## Screening films with (110) faces that contain phosphorus for a wanted electron affinity

Among 12 films with (110) faces that contain phosphorus, the goal is an electron affinity of 4.253 eV, within 0.030 eV. Candidates are calculated individually with PBEsol using VASP.

From earlier calculations, the band gap of each candidate is already known:

| candidate | crystal structure | film | band gap (eV) |
|---|---|---|---|
| Cd2Ge2As3P(110) | – | 8 Å, P at the surface | 0.637 |
| Ga2SbP(110) | – | 9 Å, P at the surface | 0.345 |
| GaB3P4C8(110) | – | 11 Å, Ga at the surface | 0.223 |
| ZnSiP2(110) | I-42d | 9.5 Å | 0.860 |
| AlInP2(110) | Pmc2_1 | 10.4 Å | 1.492 |
| Si4PN3O2(110) | – | 9 Å, P at the surface | 1.910 |
| Ga2InP3(110) | Cmc2_1 | 7.7 Å | 1.758 |
| ZnGeP2(110) | I-42d | 5.8 Å | 0.150 |
| ZnSnSbP(110) | – | 9 Å, P at the surface | 0.288 |
| In5Sb2P3(110) | – | 10 Å, Sb at the surface | 0.245 |
| InP(110) | zinc blende | 18.7 Å | 0.922 |
| GaP(110) | zinc blende | 7.7 Å | 1.111 |

For films with (110) faces that contain phosphorus, earlier results show that those with a larger band gap mostly have a smaller electron affinity. That helps decide which candidate to try next.

1. For the first calculation I took Ga2SbP(110). The result is 4.525 eV.
2. That is too high, so the next candidate should have a larger band gap: Cd2Ge2As3P(110), with 0.637 eV. It gives 4.492 eV.
3. The value is above the target. A crystal with a larger band gap is needed, so I took InP(110) (band gap of 0.922 eV), and it gives 4.250 eV.

With this result the crystal counts as a match for 4.253 eV, and no further candidates need to be checked.